### Adjusting the share of Se replaced by Te to give Pt3Se4S2 (single layer) a chosen lattice parameter a

The question here is at which share of Se replaced by Te the lattice parameter a of Pt3Se4S2 (single layer) reaches 3.667 Å, within 0.005 Å. Calculations with PET-MAD-S 1.6 in UPET answer it. Since the calculations can only be done at 0, 25, 50, 75 and 100 %, the question really comes down to which of these settings gets closest.

A first run at 100 % gives 3.758 Å. Starting at an extreme setting has a useful consequence here: the value was too high, so every remaining candidate lies on the same side. The next run used 50 % and returned 3.715 Å. The value moved toward the target, though not far enough. Going further, to 0 %, gives 3.665 Å. That is within the tolerance, so the search stops here. By interpolation between the runs, the setting for exactly 3.667 Å is about 2.0 %.